Finding the biaxial strain in the (001) plane that gives WO2 (P4_2/mnm) a set volume per atom

The task: find the biaxial strain in the (001) plane that gives WO2 (P4_2/mnm) a volume per atom of 10.693 Å³, within 0.040 Å³. We calculate with PBEsol in VASP. We restrict the search to the settings we can compute, which are -2.4, -1.2, 0, +1.2 and +2.4 %.

The first run, at 0 %, gives 11.002 Å³.

Here stretching a crystal usually gives it more volume. Our result is too high, so -2.4 % is the sensible next step. It yields 10.680 Å³.

The result is within the tolerance, so no further run is needed.